The runs below search for the strain along [110] under uniaxial stress that gives MgF2 (fluorite) a minimum optical phonon frequency of 250.9 cm⁻¹, allowing 3.0 cm⁻¹ either way. They were done with rSCAN in VASP. Calculations exist at -3, -2, -1 and 0 %. Settings in between were not run.

The first run, at 0 %, gives 268.7 cm⁻¹. The first run used a setting at one end of the available range, and its value came out too high. Only settings on one side of it remain, so the next run uses -2 %. It gives 235.4 cm⁻¹. Drawing a straight line through the last two results puts the target near -1.1 %. The closest setting that can be used is -1 %, and it gives 252.7 cm⁻¹. This is within the tolerance, and the search ends after three runs.